Biaxial strain in the (0001) plane needed to reach a target volume per atom in ZrS2 (CdI2 type)

At which biaxial strain in the (0001) plane does the volume per atom of ZrS2 (CdI2 type) reach 20.4 Å³, within 0.1 Å³? This is answered here by calculations with LDA in GPAW. Keep in mind that runs exist only for -2.4, -1.6, -0.8 and 0 %, so the answer must be one of these settings.

We begin at 0 %, where the calculation gives 20.9 Å³. The value so far is too high. Since stretching a crystal usually gives it more volume, the next setting to try is −1.6 %, which gives 20.4 Å³. This is within the tolerance, so the search ends here.